The question addressed here is at which share of Ti replaced by Hf the Young's modulus of TiN (rock salt) reaches 501 GPa, within 4 GPa, and it is answered by LDA calculations in VASP. Calculations are available only at 0, 25, 50, 75 and 100 %, so the answer can be given only in terms of these settings.

At 75 %, the initial run produces 466 GPa. This value is below the target, and to find out which way to proceed a second run is made at 100 %, which gives 453 GPa. A linear estimate from the two latest runs gives about 8 % for the target, and the nearest available setting, 0 %, produces 534 GPa. A linear estimate based on the last two runs puts the target near 41 %. Since the closest setting available is 50 %, the run is made there, with a result of 476 GPa. A straight line through the last two runs reaches the target at about 28 %. The nearest available setting is 25 %, which gives 499 GPa. Since this agrees with the target of 501 GPa within the tolerance, no further runs are needed.